# A screen of crystals of two elements for a desired maximum zone-centre phonon frequency without LO shift

Among 8 crystals of two elements, the search is for a crystal with a maximum zone-centre phonon frequency without LO shift of 408.61 cm⁻¹, within 20.00 cm⁻¹, and the candidates are taken one by one and calculated with PBEsol using CP2K.

The mean atomic mass of each candidate is already known and is listed in the table below.

\begin{tabular}{lrr}
\hline
candidate & structure & mean atomic mass (u) \\
\hline
LiN3 & R-3m & 12 \\
Ag3Bi2 & P-3m1 & 148 \\
Al2S3 & R-3c & 30 \\
Au3Sn & I4/mmm & 177 \\
YSn3 & Cu3Au type & 111 \\
TiAl & WC type & 37 \\
TiBi & NiAs type & 128 \\
VN & WC type & 32 \\
\hline
\end{tabular}

Previous results for crystals of two elements suggest an opposing trend: where the mean atomic mass is higher, the maximum zone-centre phonon frequency without LO shift is mostly lower, and the search draws on this.

Starting with Ag3Bi2, the calculation gives a maximum zone-centre phonon frequency without LO shift of 148.34 cm⁻¹.

Because the value is below the target, TiBi is tried next, since its mean atomic mass of 128 u is lower. It returns 221.57 cm⁻¹.

The result is too low, so a candidate with a lower mean atomic mass is needed, and TiAl, at 37 u, gives 342.07 cm⁻¹.

This falls short of the target, and the search therefore turns to a crystal with a lower mean atomic mass, namely Al2S3 (30 u). Its result is 411.91 cm⁻¹.

It follows that this is the crystal being looked for, found after four runs.